Among crystals that contain aluminium: which crystal has the isotopically pure lattice thermal conductivity at 300 K we need

Which of 12 crystals that contain aluminium has an isotopically pure lattice thermal conductivity at 300 K of 132.4 W/(m K), within 5.0 W/(m K)? We calculate the isotopically pure lattice thermal conductivity at 300 K with PBEsol in the unnamed plane-wave code, one candidate at a time. Here is the Debye temperature of each candidate, as found in earlier calculations.

| candidate | elastic Debye temperature (K) |
|---|---|
| Al4Sb3As (Amm2) | 300.15 |
| Al5GaN6 (P3m1) | 837.77 |
| Al5Sb4As (R3m) | 294.98 |
| AlGa4As2P3 (R3m) | 397.13 |
| AlIn5As2P4 (P3m1) | 280.78 |
| AlGaIn4N6 (P3m1) | 436.00 |
| AlGa2In2Sb5 (I-4m2) | 229.44 |
| Al5InP6 (P3m1) | 457.59 |
| AlGa4N5 (R3m) | 650.81 |
| Ba2TaAlO6 (Fm-3m) | 525.61 |
| Al4GaN5 (I-4) | 823.01 |
| Al3GaInAs5 (R3m) | 331.08 |

Earlier results for crystals that contain aluminium show that those with a higher Debye temperature mostly have a higher isotopically pure lattice thermal conductivity at 300 K. We use this to guide the choice.

1. First up is Al3GaInAs5, with an isotopically pure lattice thermal conductivity at 300 K of 18.8 W/(m K).
2. We are below the target. So we look for a higher Debye temperature. Al5GaN6, at 837.77 K, gives 134.5 W/(m K).

So the search ends here, after two runs. This is the crystal we wanted.